**Searching crystals that contain magnesium for a chosen formation energy**

Among 15 crystals that contain magnesium, we looked for one with a formation energy of -1.059 eV/atom, allowing 0.050 eV/atom, and evaluated the candidates one by one with PBEsol in VASP. From earlier calculations, the candidates have the following values of volume per atom.

```
candidate,structure,volume per atom (Å³)
MgZn5O6,R3,11.857
MgCdW2O6,Pmn2_1,10.818
MgGa2O4,spinel,10.452
Mg2TiSnO6,P4/mmm,11.877
Mg2GaTlI8,Cmmm,36.668
Mg3ZnHg2Se6,P1,26.352
Mg4Te2SeS,Aem2,28.445
MgZnTeSe,Cc,27.242
K2MgO2,Immm,17.921
Mg5SeS4,Imm2,23.206
Mg3PbSe4,Pm-3m,22.851
Mg6Se5S,P3m1,25.511
MgSnSeC,Amm2,20.903
MgPdO2,R-3m,10.330
MgZnGa2In2O8,Pm,11.700
```

For crystals that contain magnesium, earlier results show a higher formation energy mostly where the volume per atom is larger, so this trend guides the search.

The first candidate is MgZnGa2In2O8, whose formation energy comes out as -1.921 eV/atom. Since the result is too low, we chose Mg5SeS4, whose volume per atom is larger at 23.206 Å³, and obtained -1.370 eV/atom. A straight line through the last two results puts the target at a volume per atom of about 29.700 Å³. Of the remaining candidates, Mg4Te2SeS (28.445 Å³) comes nearest, and it gives -1.050 eV/atom. The result falls within the tolerance, so this is the crystal the search was looking for.